To find a crystal with a band gap of 5.990 eV (tolerance 0.200 eV) among 10 crystals of three elements, we calculated candidates individually with G0W0@LDA in ABINIT. Structural relaxation had been carried out beforehand with PBE. Each candidate's mean atomic mass, known in advance, appears in the table below.

```
candidate              mean atomic mass (u)
SrTiO3 (P4mm)                         36.70
SnSiO4 (F-43m)                        35.13
BaPbO2 (P4/mmm)                       94.13
Cs3BrCl2 (P-6m2)                      91.59
KMgAs (P4/nmm)                        46.11
Ga2AsP (P3m1)                         61.34
Cd2SeS (P-4m2)                        83.96
Al2AsP (R3m)                          39.96
TaFeSb (half-Heusler)                119.52
NaMgSb (P4/nmm)                       56.35
```

Earlier results for crystals of three elements show that those with a higher mean atomic mass mostly have a smaller band gap, and this trend guided the choice of candidates.

With SrTiO3 as the first candidate, the band gap is 3.452 eV.

Being too low, the value calls for a lower mean atomic mass. For SnSiO4, with 35.13 u, the result is 5.988 eV.

Since its value matches the target of 5.990 eV within the tolerance, this crystal is the one that was looked for.